At which share of Pd replaced by Ni does YAlPd (P-62m) attain a lattice parameter a of 7.265 Å (tolerance 0.010 Å)? This is addressed with MACE-MPA-0 calculations performed in MACE. Calculations are available only at the following settings: 0, 33.3, 66.7 and 100 %.

An initial run at 100 % gives 7.037 Å. An extreme setting was tried first. Its result was too low, which leaves only the settings on one side of it. Of these, 33.3 % is run next and gives 7.202 Å. The linear estimate is 8 %. The nearest setting, 0 %, is calculated next and gives 7.269 Å. As this is within tolerance of the target value, no further runs are needed.